Task: find which of 9 crystals of three elements has a density of 8.4 g/cm³, within 0.2 g/cm³. The density is calculated for one candidate at a time, with PBE in VASP.

The mean atomic mass of each candidate is already known:

| candidate | mean atomic mass (u) |
|---|---|
| Zr2Zn2N3 (R-3m) | 50.7 |
| Ga4Sb3As (Pmm2) | 89.9 |
| TlPdN (Cmmm) | 108.3 |
| Li2Al3H9 (P4/mmm) | 7.4 |
| Be2CoO3 (P6/mmm) | 20.8 |
| NbBiF (P4/mmm) | 107.0 |
| CrSbC3 (P4mm) | 42.0 |
| ErTl3Br (P4/mmm) | 172.1 |
| ZrTi2B3 (P-3m1) | 36.6 |

In earlier results for crystals of three elements, mean atomic mass and density mostly rise together. A higher mean atomic mass points to a higher density. The next candidate is picked on that basis.

Run 1 is Be2CoO3. The density comes out at 2.5 g/cm³. Too low. We choose TlPdN, with a higher mean atomic mass of 108.3 u. It gives 9.6 g/cm³. Linear estimate from the last two results: mean atomic mass near 93.5 u. Closest remaining candidate: Ga4Sb3As, at 89.9 u. Result: 5.2 g/cm³. A linear estimate puts the target at about 103.3 u in mean atomic mass. The nearest candidate left is NbBiF, with 107.0 u. Result: 8.4 g/cm³. This is the crystal that was looked for. The search ends after four runs.